## Adjustment of biaxial strain in the (001) plane to reach a chosen in-plane stress for CrCoNi2B4 (Pm)

The question addressed here is at which biaxial strain in the (001) plane the in-plane stress of CrCoNi2B4 (Pm) equals -5.68 GPa to within 0.60 GPa. Calculations with PBEsol in CP2K are used to answer it. The available runs are restricted to the settings -1.5, -0.75, +0.75 and +1.5 %.

The initial run is made at +1.5 % and gives 6.12 GPa. As the current value is too high and more stretching needs more tensile stress, the search moves to +0.75 %. The result there is 3.00 GPa. From the last two runs, a linear estimate puts the target at approximately -1.34 %. The next run is therefore at -1.5 %, the nearest setting available, and gives -5.92 GPa. The result agrees with the target of -5.68 GPa within the tolerance, so no further run is needed.